Goal for InSe (single layer): find the biaxial strain in its plane that gives a mean nearest-neighbour distance of 2.6761 Å, to within 0.0020 Å. Runs are done in UPET at the PET-OMat-S level. We can set up runs at -1.5, -0.75, 0, +0.75 and +1.5 % and at no other setting.

First run at 0 %: 2.6847 Å. So far the value is too high. Known from physics: stretching a crystal usually moves its atoms apart. Next run uses -1.5 % and gives 2.6697 Å.

Drawing a straight line through the two latest results points to roughly -0.86 %. At -0.75 %, the nearest setting, the value is 2.6771 Å. Close enough to 2.6761 Å. Stopped after three runs.